At which strain along [001] under uniaxial stress does the minimum direct gap of PtS (P4_2/mmc) reach 0.20 eV, within 0.01 eV? We answer this with PBE calculations in SIESTA 5.4.2. We can run the calculation at -0.5, 0, +0.5 and +1 %, but not at any other setting.

A first run at −0.5 % yields 0.23 eV.

Run one was made at the edge of the available settings. Its value was too high, which leaves settings on one side only. Setting 0 % comes next and gives 0.20 eV. This is within the tolerance, so the search stops here.